Here 10 crystals that contain nitrogen are searched for a band gap of 5.890 eV, within 0.200 eV. GLLB-SC runs in GPAW take them one after another. Geometries were taken from rev-vdW-DF2 relaxations done before these calculations.

For all candidates, the mean atomic mass is available beforehand:

```
candidate         mean atomic mass (u)
AlB2N3 (Amm2)                       15
AlIn2N3 (Cmcm)                      50
AlB2N3 (Cmcm)                       15
B8SbN7 (Fmm2)                       19
Ga2B2AsN3 (Pmm2)                    35
B8PN7 (Fmm2)                        13
Al3B5N8 (Pmm2)                      15
B8AsN7 (Fmm2)                       16
Ge2BrN (Pmn2_1)                     60
BN (Fmm2)                           12
```

For crystals that contain nitrogen, a higher mean atomic mass has mostly come with a smaller band gap in earlier results, and the choice uses this. First up: AlB2N3 (Cmcm). Result: 4.781 eV. The last result is below the target, so the search moves to a lower mean atomic mass. BN, with 12 u, gives 6.019 eV. That matches 5.890 eV within the tolerance, so this is the crystal.